This page records a search for the share of P replaced by As at which the lattice parameter c of ZnSiP2 (I-42d) comes to 10.675 Å, with a tolerance of 0.020 Å. All runs use PBEsol in the unnamed code. We can run calculations at 0, 25, 50, 75 and 100 % and at no other settings.

A first calculation at 0 % yields 10.445 Å. The first setting tried sits at the edge of the range, and the result was too low. Only settings on one side are left to try. 25 % comes next and yields 10.557 Å. From a straight line through the last two runs, the target should lie near 51 %. A run at 50 %, the nearest setting on offer, gives 10.687 Å. This meets the target of 10.675 Å within the tolerance, so no further runs are needed.